## Protocol: setting the mean nearest-neighbour distance of CdZnS2 (R3m) through the strain along [0001] under uniaxial stress

At which strain along [0001] under uniaxial stress does the mean nearest-neighbour distance of CdZnS2 (R3m) reach 2.360 Å, within 0.001 Å? This is answered by calculations with PBEsol in Quantum ESPRESSO. We can perform runs at -2.4, -1.6, -0.8 and 0 %, but at no other settings.

We begin at −0.8 %, which yields 2.367 Å.

The value so far is too high. Since stretching a crystal usually moves its atoms apart, the next run moves to −2.4 %, which gives 2.360 Å.

That is within the tolerance, and no further run is needed.